Calculations with PBE in VASP 6.6.1 are used to find at which thickness of a film with (001) faces the surface energy of HfPdSi (Pnma) equals 2.31 J/m², within 0.01 J/m². Calculations are available only at 3.8, 7.6, 11.4 and 15.2 Å.

The calculation at 11.4 Å, the first in the series, gives 2.33 J/m². The value is too high, and a single run does not tell which direction to take, so a second run follows at 15.2 Å, giving 2.34 J/m². The last step went the wrong way, so the next run is at 7.6 Å, on the other side. It gives 2.31 J/m². The target is reached within the tolerance, and the search finishes here.